For ScAlGaInAs4 (Pm), the question is which pressure brings the band gap to 0.64 eV within 0.01 eV. Calculations with PBEsol in VASP were used to find out. It should be said that runs could only be carried out at 0, 0.5, 1 and 2 GPa, and no intermediate settings were considered.

I started at 0 GPa, which gives 0.58 eV.

The first run used the setting at one end of the available range, and the value it gave was too low. This meant that only the settings on one side of it were left to try, so the next run used 0.5 GPa, which gave 0.61 eV.

A linear estimate based on the last two runs gives about 1.00 GPa. The nearest available setting is 1 GPa, and there the result is 0.64 eV.

This lies close enough to the target of 0.64 eV, and the search was therefore stopped after three runs.